Task: find the biaxial strain in the (0001) plane at which the mean nearest-neighbour distance of Cd3TeSe2 (P3m1) reaches 2.653 Å, within 0.001 Å. Each run calculates the mean nearest-neighbour distance with LDA in CP2K. Only the settings 0, +1, +2 and +3 % are available for runs.

The first run, at 0 %, gives 2.642 Å. So far the value is too low. Given that stretching a crystal usually moves its atoms apart, +1 % is run next and produces 2.648 Å.

The linear estimate from the last two runs is about +1.8 %. The next run uses the nearest available setting, +2 %, and gives 2.653 Å. With this result inside the tolerance, the search for 2.653 Å is complete.